For HfTiIr2Si4 (Pm), we seek the pressure at which the lattice parameter c comes to 6.439 Å within 0.004 Å, using r2SCAN calculations in the unnamed plane-wave code. Calculations are available only at 0, 1.5, 3, 4.5 and 6 GPa, so the answer must be chosen from these settings.

The first run, at 0 GPa, gives 6.484 Å. It is known that pressure usually shortens the lattice parameters. The present value is too high, so the search moves to 1.5 GPa and obtains 6.460 Å. A straight line through the two latest results gives about 2.8 GPa for the target. The nearest available setting, 3 GPa, yields 6.437 Å. This meets the target of 6.439 Å within the tolerance, and no further runs are needed.